Which of 13 crystals that contain sodium has a mean nearest-neighbour distance of 2.374 Å, within 0.040 Å, was determined by calculating the mean nearest-neighbour distance of the candidates one by one with PBE+D3 in CP2K 2026.2. The mean atomic mass of each candidate, which is already known, is listed in the following table.

| candidate | mean atomic mass (u) |
|---|---|
| Cs2NaBiI6 (P4/mmm) | 125.92 |
| NaLaPI (P4/mmm) | 79.94 |
| NaF (rock salt) | 20.99 |
| Na2O (antifluorite) | 20.66 |
| NaTlSb2S4 (C2/m) | 74.89 |
| KNaAgI3 (Pmm2) | 91.78 |
| K2NaAlF6 (Fm-3m) | 24.22 |
| RbNaTe (half-Heusler) | 78.69 |
| NaBiTeSe (P3m1) | 109.64 |
| NaBiSe2 (R-3m) | 97.48 |
| NaBiS2 (I4_1/amd) | 74.02 |
| NaAu2 (P6/mmm) | 138.98 |
| Na2CdCl4 (Pbam) | 42.88 |

The choice of the next candidate was based on earlier results for crystals that contain sodium, according to which a higher mean atomic mass is mostly accompanied by a larger mean nearest-neighbour distance. The calculation for NaAu2, chosen as the first candidate, yielded 2.775 Å. As the value was too high, NaBiSe2 was taken next because of its lower mean atomic mass of 97.48 u. A value of 2.984 Å was obtained. The result for NaBiSe2 moved away from the target, contrary to the rule of thumb, which indicates that the mean atomic mass is not the only factor. The search was nevertheless continued. Since the value exceeded the target, Na2CdCl4, with a lower mean atomic mass of 42.88 u, was calculated next, yielding 2.690 Å. Since the value exceeded the target, Na2O, with a lower mean atomic mass of 20.66 u, was calculated next, yielding 2.386 Å. With this value, the crystal sought was found, and no further candidates were examined.